**Crystals of space group I4mm screened for a target degree of spin polarisation near the Fermi level**

Which of 8 crystals of space group I4mm has a degree of spin polarisation near the Fermi level of 80.93 %, to within 1.00 %? Candidates are calculated one after another with PBE in the unnamed code.

The volume per atom of each candidate is known from earlier calculations and is listed below.

| candidate | volume per atom (Å³) |
|---|---|
| SrVZnO4 | 12.60 |
| SrCaVO4 | 12.72 |
| Fe2Co3Ni2 | 11.15 |
| ZrTi3CrN5 | 10.08 |
| SrVCdO4 | 12.73 |
| SrMgVO4 | 12.20 |
| Co3Ni2Cu2 | 11.19 |
| MnFeNi | 11.23 |

The search is guided by earlier results for crystals of space group I4mm: in these, a larger volume per atom is mostly accompanied by a higher degree of spin polarisation near the Fermi level.

For the first candidate, MnFeNi, the calculation yields 46.95 %.

This lies below the target. With its larger volume per atom of 12.60 Å³, SrVZnO4 is calculated next and gives 77.48 %.

With the value too low, SrVCdO4 is chosen next for its larger volume per atom of 12.73 Å³. The calculation returns 80.41 %.

The result is within the tolerance, and the search ends with this crystal.